### Selection from crystals of three elements by band gap

One candidate at a time, the band gap of 13 crystals of three elements is calculated with PBE in GPAW with local orbitals until one comes to 5.0 eV, within 0.1 eV. The structures used here come from an earlier relaxation with PBEsol.

The mean atomic mass of each candidate is already known and is listed below.

```
candidate          mean atomic mass (u)
BeCd2Te3 (Imm2)                  102.77
InBN2 (P-4m2)                     38.41
Al2GaAs3 (Imm2)                   58.08
RbNbO3 (Amm2)                     45.27
Al3In2P5 (Imm2)                   46.55
K2PtH4 (I4/mmm)                   39.62
In2ICl (C2/m)                     98.00
GaInTe3 (R32)                    113.47
AlGa2P3 (Imm2)                    43.23
ZnCdTe2 (P3m1)                   108.25
HfSi2O6 (C222)                    36.74
Ga2AsP (P3m1)                     61.34
Li2AuP (P6_3/mmc)                 60.46
```

Earlier results for crystals of three elements show that those with a higher mean atomic mass mostly have a smaller band gap. This guides the choice. Run 1 is Li2AuP. Its band gap is 0.0 eV. To bring the value up, HfSi2O6 is taken next, with a lower mean atomic mass of 36.74 u. It gives 5.0 eV. It matches the target of 5.0 eV. Search complete after two runs.